## Search over share of Te replaced by S for a chosen volume per atom in AlTe (rock salt)

The aim is to find the share of Te replaced by S at which the volume per atom of AlTe (rock salt) reaches 19.83 Å³, to within 0.40 Å³. The volume per atom is calculated with PET-OMat-S in UPET 0.3.1. Calculations are available only at the following settings: 0, 25, 50, 75 and 100 %.

A first calculation at 25 % gives 23.65 Å³.

The value is too high. As a single run gives no direction, a second is made at 50 %, giving 21.81 Å³.

The last two runs, joined by a straight line, point to about 77 %. The nearest setting that can be used is 75 %, giving 19.82 Å³.

As this falls within the tolerance, the search is complete.

All of the runs mentioned so far are collected below, in the sequence in which they were made.

```
share replaced (%)  volume per atom (Å³)
25                                 23.65
50                                 21.81
75                                 19.82
```